The aim was to find the biaxial strain in the (0001) plane that brings the volume per atom of LaRe3Si2 (P6/mmm) to 17.60 Å³, within 0.03 Å³. I calculated it with PBEsol in GPAW. I can only run the calculation at the following settings: 0, +1, +2 and +3 %.

I started at 0 %, which gives 17.05 Å³.

So far the value is too low. Since stretching a crystal usually gives it more volume, I moved to +2 %, which gives 17.45 Å³.

Drawing a straight line through the last two points puts the target at about +2.8 %. At +3 %, the closest available setting, the result is 17.62 Å³.

That is close enough to 17.60 Å³. The search ends at +3 %, with 17.62 Å³.